The aim was a volume per atom of 12.436 Å³ for Ge2N2O (Cmc2_1), within 0.090 Å³, by varying the share of Ge replaced by Si. Calculations used PBEsol in VASP. Only 0, 25, 50, 75 and 100 % are available as settings for the runs.

The first run, at 100 %, gives 12.000 Å³. The result of the first run was too low. That run used a setting at the end of the range, so only one side was left to search. With 75 %, the value was 12.419 Å³. This lies within the tolerance, which ends the search after two runs.